# The pressure needed for a given volume per atom of TiWS4 (Imma)

The aim is a volume per atom of 15.9 Å³ for TiWS4 (Imma), within 0.2 Å³, by changing the pressure. Each setting was calculated with r2SCAN, using the unnamed plane-wave code. Since the calculations can only be done at 0, 5, 10, 15 and 20 GPa, the question really comes down to which of these settings gets closest.

A first run at 10 GPa gives 16.6 Å³. The current result is too high, and pressure lowers the volume per atom. Putting those two together, the next setting to try was 20 GPa. It gave 15.4 Å³. A linear estimate from the last two runs suggests 15.8 GPa. I ran the nearest available setting, 15 GPa, and got 15.9 Å³. This is close enough to the target of 15.9 Å³, and the search ends after three runs.